At which biaxial strain in its plane does the minimum direct gap of SnSeS (single layer) reach 1.16 eV, within 0.01 eV? This is answered by calculations with revPBE in FLEUR MaX-R8.1. The structures used here had been relaxed beforehand with a different method, PBEsol. The possible settings for a run are limited to 0, +1, +2 and +3 %, so the answer has to be found among these values.

The first run, at 0 %, gives 1.06 eV. The starting setting was the most extreme one available, and the value it produced was too low. It follows that the answer must lie among the settings on one side only. The next step therefore takes +2 %, with the result 1.15 eV. With this the target of 1.16 eV is met within the tolerance, and the search is complete.